The task is to find, among 10 crystals that contain hafnium, one with a density of states near the Fermi level of 0.623 states/eV per atom ± 0.020 states/eV per atom. The candidates are calculated one after another with PBEsol in CP2K.

The mean nearest-neighbour distance of each candidate is known from earlier calculations and is listed below.

| candidate | structure | mean nearest-neighbour distance (Å) |
|---|---|---|
| HfTiN2 | R3m | 2.0170 |
| HfSi2 | P6/mmm | 2.5224 |
| HfWSe5 | I4mm | 2.4056 |
| HfNi | Cmcm | 2.6029 |
| HfTaN2 | P-3m1 | 2.2325 |
| HfPd2 | I4/mmm | 2.7729 |
| HfTiB2 | Pmc2_1 | 2.1187 |
| HfTiSi4 | Amm2 | 2.5272 |
| HfTa3Si2Ge2 | Pm | 2.5806 |
| HfC | P6_3/mmc | 2.2026 |

Earlier results for crystals that contain hafnium show that those with a larger mean nearest-neighbour distance mostly have a higher density of states near the Fermi level. This guides the choice of candidates.

The search begins with HfTa3Si2Ge2, and the result is 0.542 states/eV per atom. A candidate with a larger mean nearest-neighbour distance should bring the value up. The next one is HfPd2, whose mean nearest-neighbour distance is 2.7729 Å, and it gives 0.628 states/eV per atom. This matches the target of 0.623 states/eV per atom within the tolerance. The crystal sought has been found.